**Finding the uniaxial strain along x that gives Pd (fcc) the wanted energy above the undeformed crystal**

Task: find the uniaxial strain along x at which the energy above the undeformed crystal of Pd (fcc) reaches 8.9 meV/atom, within 0.6 meV/atom. Each trial is a PBE calculation in the unnamed plane-wave code. For this exercise, the available settings are limited to -3.45, -3.21, -3, -2.5, -2.45 and −0.25 %.

At −2.5 %, the first run gives 6.3 meV/atom. So far the result is too low, and it is known that the energy rises as the crystal is deformed further. The search therefore continues with −3 % and obtains 9.1 meV/atom. That is close enough to 8.9 meV/atom to lie within the tolerance, so the search stops after two runs.